### Picking out a crystal with the right band gap from crystals of three elements

Our goal is a crystal with a band gap of 0.8 eV, within 0.2 eV, chosen from 13 crystals of three elements. The calculations use WC in GPAW 26.7.0, and we run them for one candidate at a time. Before these calculations, the crystal structures had been relaxed with PBEsol.

The following table gives the mean atomic mass of each candidate. These values are known before the search begins.

```json
[
  {"candidate": "HfTiSe4", "structure": "Cmmm", "mean atomic mass (u)": 90},
  {"candidate": "SnPbTe2", "structure": "R-3m", "mean atomic mass (u)": 145},
  {"candidate": "Li7TaO6", "structure": "R3", "mean atomic mass (u)": 23},
  {"candidate": "NbWC2", "structure": "R-3m", "mean atomic mass (u)": 75},
  {"candidate": "ZrTa2C3", "structure": "P-3m1", "mean atomic mass (u)": 82},
  {"candidate": "MgMnTe2", "structure": "Cm", "mean atomic mass (u)": 84},
  {"candidate": "RbMgF3", "structure": "cubic perovskite", "mean atomic mass (u)": 33},
  {"candidate": "ZnGeN2", "structure": "Pna2_1", "mean atomic mass (u)": 42},
  {"candidate": "NaMgF3", "structure": "cubic perovskite", "mean atomic mass (u)": 21},
  {"candidate": "CaBe2P2", "structure": "P-3m1", "mean atomic mass (u)": 24},
  {"candidate": "ZnRh2O4", "structure": "spinel", "mean atomic mass (u)": 48},
  {"candidate": "GaInBi2", "structure": "P3m1", "mean atomic mass (u)": 151},
  {"candidate": "Co2CuAg3", "structure": "P2/m", "mean atomic mass (u)": 84}
]
```

When we choose among the candidates, a pattern from earlier results helps. In crystals of three elements, those with a higher mean atomic mass mostly have a smaller band gap.

Our first choice is NbWC2, and the calculation gives 0.0 eV. Too low, so next comes ZnGeN2 with a lower mean atomic mass of 42 u, giving 1.9 eV. Joining the last two results with a straight line points to a mean atomic mass near 61 u. We choose ZnRh2O4, whose mean atomic mass of 48 u is closest, and get 0.8 eV. Because this result is within the tolerance, this crystal is the one we were looking for.